Which of 12 crystals of three elements has a minimum direct gap of 1.55 eV, within 0.10 eV? Candidates are calculated one by one with PBEsol in Quantum ESPRESSO 7.5. Below, the formation energy of each candidate, taken from earlier calculations.

```
candidate	structure	formation energy (eV/atom)
Y5AlN6	P-6m2	-1.5585
RbBaI3	Pnma	-1.8766
SiPbO4	I-4	-1.6488
Cu2AgBr3	I-4m2	-0.3371
Na3Cu5O4	Cm	-0.7608
Si7GeC8	R3m	-0.1921
Al6GaAs7	I-4m2	-0.4178
LaSc3N4	P-43m	-1.5584
GaPO4	I-4	-2.1897
K4ZnAs2	R-3m	-0.4213
AlAsO4	I-4	-1.9558
MgSiN2	R3m	-0.9516
```

For crystals of three elements, a higher formation energy has mostly come with a smaller minimum direct gap in earlier results, and the choice uses this.

GaPO4 comes first, with a minimum direct gap of 5.08 eV. The last result is above the target, so the search moves to a higher formation energy. K4ZnAs2, with -0.4213 eV/atom, gives 0.85 eV. A straight line through the last two results puts the target at a formation energy of about -0.7139 eV/atom. Closest among those left is Na3Cu5O4 (-0.7608 eV/atom), which gives 0.89 eV. Too low. A crystal with a lower formation energy comes next: MgSiN2, at -0.9516 eV/atom. It gives 1.57 eV. That matches 1.55 eV within the tolerance, so this is the crystal.